Calculations with PBE, run in VASP 6.6.1, are used to find the pressure at which Ni3PtSi2Ge2 (Pm) has a volume per atom of 13.29 Å³ to within 0.03 Å³. Runs can be performed only at 0, 1.5, 3 and 6 GPa.

Starting at 0 GPa gives 13.80 Å³. With the result too high and given that pressure lowers the volume per atom, the search moves to 3 GPa: 13.54 Å³. The straight line through the two most recent runs meets the target at about 5.9 GPa. At 6 GPa, the nearest setting, the result is 13.30 Å³. That meets the target of 13.29 Å³ within the tolerance, and the search stops after three runs.